For Cu2SiSe3 (Cc), the biaxial strain in the (010) plane is sought at which the mean nearest-neighbour distance amounts to 2.3467 Å, with a tolerance of 0.0009 Å. Calculations with PET-OMat-S in UPET serve to find it. The settings open to calculation are restricted to -2.4, -1.6, -0.8 and 0 %.

A value of 2.3285 Å results from the first run, at −2.4 %.

The value obtained so far is too low. Since stretching a crystal usually moves its atoms apart, the next run is made at −0.8 %, which gives 2.3409 Å.

If the last two runs are joined by a straight line, the target is reached at about −0.05 %. The nearest setting that can be used is 0 %, where the value is 2.3462 Å.

The tolerance is thereby met, and no further runs are needed.